The task is to find which of 14 crystals of space group I-4 has a band gap of 2.207 eV, within 0.100 eV. The band gap is calculated for one candidate at a time with LDA in SIESTA. The calculations used structures previously relaxed with PBEsol.

For each candidate, the mean atomic mass is known in advance. The values are as follows.

| candidate | mean atomic mass (u) |
|---|---|
| Si5CN8 | 18.89 |
| Zr2HfSnS8 | 61.34 |
| Zr2TiSiO8 | 32.20 |
| LiMnPO4 | 22.41 |
| NaLi3H8N4 | 6.74 |
| ZnBeGeSnP4 | 48.70 |
| Ga2CdSe4 | 81.11 |
| Zr2HfSnSe8 | 92.62 |
| ZrHfGe2O8 | 45.25 |
| ZnAl2Te4 | 89.96 |
| HfSnSe4 | 102.18 |
| SiGeSn2O8 | 38.84 |
| Li3TlH8N4 | 18.08 |
| Zr2HfSnO8 | 50.64 |

Earlier results for crystals of space group I-4 show that those with a higher mean atomic mass mostly have a smaller band gap. This guides the choice of candidates. For the first candidate, NaLi3H8N4, the band gap comes out as 2.497 eV. Since the value exceeds the target, the search moves to a higher mean atomic mass and takes Si5CN8 (18.89 u). Its result is 2.142 eV. With this result the target of 2.207 eV is met within the tolerance, and the search among the crystals ends here.